Finding the biaxial strain in the (0001) plane that gives ZnBeS2 (R3m) a target volume per atom

This workflow looks for the biaxial strain in the (0001) plane that brings the volume per atom of ZnBeS2 (R3m) to 17.415 Å³, with a tolerance of 0.040 Å³. The calculations use PBEsol in the unnamed plane-wave code. Only the settings 0, +1, +2 and +3 % can be computed.

Starting at +1 %, the calculation returns 16.908 Å³. So far the value is too low. It is known that stretching a crystal usually gives it more volume, and this points to +2 % as the next setting. The run there returns 17.155 Å³.

The last two results define a straight line that reaches the target at about +3.1 %. Since the closest setting available is +3 %, the next run uses it and gives 17.405 Å³. This result is within the tolerance, so the search ends here.

The table below lists every run described above, in the order in which it was made.

```json
[
  {"strain (%)": 1, "volume per atom (Å³)": 16.908},
  {"strain (%)": 2, "volume per atom (Å³)": 17.155},
  {"strain (%)": 3, "volume per atom (Å³)": 17.405}
]
```